### Which biaxial strain in the (0001) plane gives MoP (WC type) the mean nearest-neighbour distance we want?

The task is to find the biaxial strain in the (0001) plane at which MoP (WC type) has a mean nearest-neighbour distance of 2.444 Å, within 0.001 Å. I use PBE in VASP 6.6.1 for the calculations. I can only run the calculations at -2.25, -1.5, -0.75 and 0 %, so the answer must be picked from these settings.

I start at −0.75 % and get 2.454 Å. The value so far is too high. Since stretching a crystal usually moves its atoms apart, I know which side to search on, and I try −2.25 % next. It gives 2.444 Å. The result lies within the tolerance, so I am done after two runs.